### Which pressure gives Mn3Co3SbAsP (P-6) the wanted maximum atomic spin moment

PBE calculations in the unnamed plane-wave code are used to find at which pressure the maximum atomic spin moment of Mn3Co3SbAsP (P-6) equals 2.783 μB, within 0.006 μB. Calculations can be carried out only at the following settings: 0, 2.5, 5 and 7.5 GPa.

At 0 GPa, the first run gives 2.911 μB. With the first run at the end of the available range and its result too high, all remaining candidates lie on one side. 5 GPa is tried next and gives 2.821 μB. From a linear estimate through the last two runs, the target lies near 7.1 GPa. The run at 7.5 GPa, the closest available, gives 2.782 μB. Here the result falls within the tolerance, which concludes the search.